Among 8 crystals that contain antimony, one with a minimum direct gap of 1.6 eV, within 0.1 eV, is sought. Calculations use LDA in Quantum ESPRESSO, one candidate per run. Before these calculations, all structures had been relaxed with r2SCAN+D3(BJ).

Each candidate's mean atomic mass is available in advance, as listed:

| candidate | structure | mean atomic mass (u) |
|---|---|---|
| Sc2Sb2Te3Se3 | Pm | 95.31 |
| SbAsI3Cl3 | P3 | 85.47 |
| Sb2Te2S | Cm | 106.16 |
| SbSI | Pnma | 93.57 |
| BiSbTe3 | R3m | 142.71 |
| Sb4Se3S3 | Pmc2_1 | 82.01 |
| SbSBr | Pnma | 77.91 |
| ScSbTe2Se | R3m | 100.18 |

Within crystals that contain antimony, earlier results link a higher mean atomic mass to a smaller minimum direct gap in most cases. The selection relies on this.

1. Candidate 1: Sc2Sb2Te3Se3. Result: 0.5 eV.
2. The result is below the target, so the next candidate has a lower mean atomic mass: SbSBr, at 77.91 u. It gives 1.7 eV.

This crystal meets the target of 1.6 eV within tolerance. The search ends after two runs.